Log: strain normal to the plane of Si7Sn2C (Cm) as a function of biaxial strain in the (001) plane

I want to find the biaxial strain in the (001) plane at which the strain normal to the plane of Si7Sn2C (Cm) reaches -0.97 %, within 0.10 %, using r2SCAN calculations in VASP 6.6.1. I can only run the calculations at -2.4, -1.2, +1.2 and +2.4 %.

The first run, at -1.2 %, gives 0.60 %. The current value is too high, and a crystal that is stretched in a plane usually gets thinner across it. That points me to +2.4 %, which came out at -0.96 %. Good enough: the result is within tolerance, and I made two runs in total.